### Strain along [100] under uniaxial stress as a control parameter for the uniaxial stress of NiPd2IrGe2 (P-4m2)

Calculations at the PBE level with SIESTA 5.4.2 were used to find the strain along [100] under uniaxial stress for which the uniaxial stress of NiPd2IrGe2 (P-4m2) equals -1.057 GPa to within 0.200 GPa. Runs can be performed only at the settings -2.4, -1.2, +1.2 and +2.4 %, and no intermediate values are accessible.

The first calculation, performed at -2.4 %, yielded -2.106 GPa. The value obtained so far was too low. Since more stretching needs more tensile stress, the search moved to +1.2 %, which gave 1.234 GPa. From a straight line through the two most recent points, the target is expected at about -1.3 %. The run at -1.2 %, the nearest available setting, yielded -1.055 GPa. At -1.2 %, the value of -1.055 GPa agrees with the target of -1.057 GPa, so no further runs were needed beyond these three runs.